**The biaxial strain in the (0001) plane at which TiAs (NiAs type) attains a prescribed maximum zone-centre phonon frequency without LO shift**

The maximum zone-centre phonon frequency without LO shift of TiAs (NiAs type) is to be brought to 274 cm⁻¹, within 1 cm⁻¹, by choosing the biaxial strain in the (0001) plane. Calculations use PBEsol in GPAW. Only the settings -0.8, 0, +0.8 and +1.6 % are available for calculation.

The search starts at 0 %, which gives 283 cm⁻¹. This is above the target. Since one run gives no direction, a second is made at -0.8 %. The result is 289 cm⁻¹.

This step went the wrong way. At +0.8 %, on the opposite side, the result is 278 cm⁻¹. From a straight line through the last two results, the target lies at about +1.38 %. The next run is at +1.6 % and gives 274 cm⁻¹. This result matches the target of 274 cm⁻¹ within the tolerance. The search ends here, after four runs.